The aim was to find the biaxial strain in the (0001) plane at which Al4Se3S (P3m1) attained an in-plane stress of 2.69 GPa within 0.40 GPa. Calculations were performed with MACE-MPA-0+D3(BJ) in MACE. Only the settings -3, -1.5, +1.5 and +3 % were available for the calculations.

The first run, at −3 %, gave −4.39 GPa. The result was too low, so the next setting was taken on the side indicated by the relation that more stretching needs more tensile stress. +1.5 % was then calculated, giving 1.59 GPa. Drawing a straight line through the last two points gave an estimate of about +2.3 %. The nearest available setting was +3 %, which gave 2.73 GPa. This value fell within the tolerance, so the search was concluded after three runs.